The goal is the biaxial strain in the (001) plane at which In3As2N (Imm2) has a density of 5.887 g/cm³, to within 0.007 g/cm³. Each run uses WC in SIESTA 5.4.2. The available settings are 0, +1, +2 and +3 %. No others can be computed.

At 0 %, the result is 5.948 g/cm³. Current value: too high. Because stretching a crystal usually lowers its density, we move to +2 %. Result: 5.873 g/cm³. Of the runs at 0 % and +2 %, one is above the target and one below. The next run, at +1 %, between the two, gives 5.908 g/cm³. Result of the search: no setting fits. 5.887 g/cm³ sits between the values for the neighbours +1 % and +2 %, and both are too far off. The nearer is +2 %, at 5.873 g/cm³. Joining the two results by a straight line gives about +1.6 %.

Here are all the runs, in the order they were done.

```
strain (%)	density (g/cm³)
0	5.948
2	5.873
1	5.908
```